Progress on screening crystals that contain scandium by mean nearest-neighbour distance

The aim here is to find, among 10 crystals that contain scandium, one with a mean nearest-neighbour distance of 2.07 Å to within 0.02 Å. Each candidate gets its own PET-MAD-S 1.6+D3(BJ) calculation in UPET 0.3.1, one after the other. The table gives the known mean atomic mass of each candidate.

| candidate | structure | mean atomic mass (u) |
|---|---|---|
| ScAl2Ga3N6 | P3m1 | 32.7 |
| Sc3GaN4 | Cmmm | 32.6 |
| YSc5InN7 | Cm | 37.6 |
| ScBi2SbTe6 | R3m | 135.0 |
| Sc4AlGa2InN8 | Cm | 35.8 |
| Sc2O3 | Fdd2 | 27.6 |
| ScP | zinc blende | 38.0 |
| Sc5In3N8 | Cmm2 | 42.6 |
| ScAlB2N4 | Pm | 18.7 |
| ScGaN2 | P4/mmm | 35.7 |

We lean on earlier results for crystals that contain scandium, in which a higher mean atomic mass mostly goes together with a larger mean nearest-neighbour distance.

Our first calculation, for YSc5InN7, gives 2.23 Å. Too high. Going to a lower mean atomic mass, we tried Sc2O3 (27.6 u) and got 2.06 Å. So this is the crystal we were looking for, and the search ends after two runs.